Finding the strain along [0001] under uniaxial stress at which Sc4AlGeC2 (P-6m2) reaches a target transverse strain

To find the strain along [0001] under uniaxial stress at which the transverse strain of Sc4AlGeC2 (P-6m2) is 0.3 %, within 0.1 %, I ran a series of calculations with PBE in VASP. Bear in mind that the calculations can be set up at -3, -1.5, +1.5 and +3 % and at no other settings.

At +3 %, the first calculation came out at −0.4 %. The value so far was too low, and since a crystal that is stretched in one direction usually shrinks across it, the next setting had to lie on the side that corrects this. I chose −1.5 %, which gave 0.2 %. Since this lies within the tolerance, the search was complete after two runs.